Finding the thickness of a film with (001) faces at which Na4SnS4 (P-42_1c) reaches the wanted minimum direct gap

At what thickness of a film with (001) faces does the minimum direct gap of Na4SnS4 (P-42_1c) come to 2.076 eV, within 0.003 eV? The runs below, done with PBE in VASP, answer this. Keep in mind that we can run it at 3.5, 7, 10.5 and 14 Å, and at no other setting.

The first run was at 14 Å, with a result of 2.033 eV. The first run was at one end of the available settings, and its result came out too low. That leaves only the settings on one side, so the next run used 10.5 Å, which gives 2.070 eV.

The result moved towards the target but didn't reach it, so I went on to 7 Å, which gave 2.077 eV. That meets the target within the tolerance, so there was no need to go further. In all, the search used three runs.